The goal is a mean nearest-neighbour distance of 1.8185 Å for GaBSbN (R3m), within 0.0020 Å. We vary the pressure and calculate with PBEsol in VASP 6.6.1. Calculations are available only at 0, 3, 6, 9 and 12 GPa.

The search begins at 0 GPa, with a result of 1.8494 Å. The value so far is too high. Since pressure usually brings the atoms closer together, the next run uses 6 GPa. It gives 1.8285 Å.

Drawing a straight line through the last two results points to about 8.9 GPa. At the nearest setting, 9 GPa, the result is 1.8192 Å. The tolerance is met, and the search ends here.